### Selection of a crystal by formation energy from crystals that contain niobium

Among 15 crystals that contain niobium, one with a formation energy of −3.12 eV/atom, within 0.10 eV/atom, is sought. The formation energy is calculated for one candidate after another with r2SCAN in the unnamed code. The table below lists the mean nearest-neighbour distance of the candidates as known from earlier calculations.

| candidate | mean nearest-neighbour distance (Å) |
|---|---|
| Ca3NbAs2C (P-6m2) | 2.648 |
| Nb3Rh (Pm-3n) | 2.650 |
| NbAl2Ni (I-4m2) | 2.678 |
| ZrNb2C3 (P-3m1) | 2.265 |
| Ca2Nb2O7 (C2/m) | 1.936 |
| HfTa2Nb2N5 (R3m) | 2.201 |
| Zr2Nb4C3 (C2/m) | 2.210 |
| TiNb2CN2 (P3m1) | 2.177 |
| ZrNbN2 (P-6m2) | 2.232 |
| NbSb2O6 (Pbca) | 2.008 |
| TiNb2Al (P4/mmm) | 2.817 |
| Nb3B2 (P4/mbm) | 2.229 |
| TiNbO4 (Cmmm) | 1.986 |
| Nb4CN3 (P3m1) | 2.197 |
| La3NbO7 (Pnma) | 2.156 |

For crystals that contain niobium, a larger mean nearest-neighbour distance has mostly been found together with a higher formation energy. The next candidate is chosen on this basis.

1. The first candidate is Ca3NbAs2C, for which a formation energy of −0.49 eV/atom is obtained.
2. The value lies above the target. The next candidate, TiNbO4, has a smaller mean nearest-neighbour distance (1.986 Å) and yields −3.04 eV/atom.

The target is met by this crystal, so no further candidates are examined.